# Determination of the biaxial strain in the (0001) plane giving a set mean nearest-neighbour distance for CoSn (P6/mmm)

For CoSn (P6/mmm), which biaxial strain in the (0001) plane gives a mean nearest-neighbour distance of 2.5587 Å within 0.0010 Å? Calculations with LDA in GPAW 26.7.0 decide. Restriction: the setting is limited to 0, +1.2, +2.4 and +3.6 %.

First run, at 0 %: 2.5503 Å.
It is known that stretching a crystal usually moves its atoms apart. With the value too low, the search moves to +1.2 %, which gives 2.5558 Å.
Right direction, too short. Next run at +2.4 %: 2.5618 Å.
Search ended without a match. Adjacent settings +1.2 % and +2.4 % bracket 2.5587 Å, yet neither is within the tolerance. The nearer result is that of +1.2 %, 2.5558 Å. By linear interpolation, the target would be reached at about +1.8 %.